Out of 10 crystals of space group P1, the search looks for one with a band gap of 2.44 eV ± 0.10 eV. Each candidate is calculated in turn with HSE06 in the unnamed code. The crystal structures were relaxed beforehand with PBEsol. The mean atomic mass of each candidate is already known and is listed below.

| candidate | mean atomic mass (u) |
|---|---|
| MgZnSn6O8 | 58 |
| Al2GaInS5O | 41 |
| YAl6GaIn4N12 | 39 |
| Ge2SeS3 | 53 |
| ScAlGa2O6 | 31 |
| Sc3AlGa4O12 | 32 |
| ScAl3Ga4O12 | 30 |
| Al3Ga2InAs2P4 | 51 |
| LaYSiGeO7 | 40 |
| Ge6Se7S5 | 64 |

For crystals of space group P1, earlier results indicate that mean atomic mass and band gap mostly move in opposite directions. Candidates with a higher mean atomic mass are therefore expected to have a smaller band gap.

1. The first candidate is Al3Ga2InAs2P4, with a band gap of 2.06 eV.
2. Since the result is below target, Al2GaInS5O is chosen for its lower mean atomic mass of 41 u. It gives 2.50 eV.

With this result the target of 2.44 eV is met within the tolerance, and this crystal is therefore the answer.